At which biaxial strain in the (001) plane does the strain normal to the plane of YScTa2O8 (P2) come to -0.5 %, within 0.1 %? We answer this with AM05 calculations in SIESTA. Calculations are available only at -1.6, -0.8, +0.8 and +1.6 %.

A first run at -1.6 % returns 1.0 %. The value so far is too high. Since a crystal that is stretched in a plane usually gets thinner across it, the next run used -0.8 %, which gave 0.5 %. From the last two runs, a linear estimate puts the target at about +0.80 %. The closest available setting is +0.8 %, which gives -0.5 %. The target of -0.5 % is thus met within the tolerance, and the search stops here.